The task is to find the biaxial strain in the (0001) plane at which GeSn (R3m) has a mean nearest-neighbour distance of 2.613 Å, within 0.001 Å. Calculations with PBEsol in the unnamed code provide the answer. For this task, you pick your runs from 0, +1, +2 and +3 % and from nothing else.

The first run, at 0 %, gives 2.604 Å. So far the result is too low. We know that stretching a crystal usually moves its atoms apart. This tells us which side to search, and the next run uses +1 %, which gives 2.613 Å. The value is within the tolerance, and the search ends after two runs.